Using PBEsol in GPAW, I look for the strain along the line at right angles to a shortest lattice vector under uniaxial stress at which the band gap of Cr2Cl3F3 (single layer) equals 1.446 eV, within 0.005 eV. You can choose among 0, +0.8, +1.6 and +2.4 %, since these are the settings at which runs can be done.

I begin with 0 %, which yields 1.481 eV. Too high on the first run, at a setting that cannot be pushed further: so the remaining candidates all lie on one side. The next run uses +1.6 % and gives 1.412 eV. By a straight line through the two most recent points, the target lies at about +0.81 %. At +0.8 %, the closest setting I can use, I get 1.446 eV. This meets the target of 1.446 eV within the tolerance, and the search stops.